The aim is to find the biaxial strain in the (0001) plane at which the mean nearest-neighbour distance of ScAl2GaO6 (R3) reaches 1.9000 Å, within 0.0020 Å. Calculations with PBEsol in VASP 6.6.1 are used to answer this. Because the runs were restricted to -2, -1, 0, +1 and +2 %, intermediate settings are not considered here.

At +1 %, the initial calculation yields 1.9104 Å.

Given that stretching a crystal usually moves its atoms apart, and that the present value is too high, the setting 0 % follows. Its result is 1.8995 Å.

The result is close enough to the target value of 1.9000 Å, so the search ends after two runs.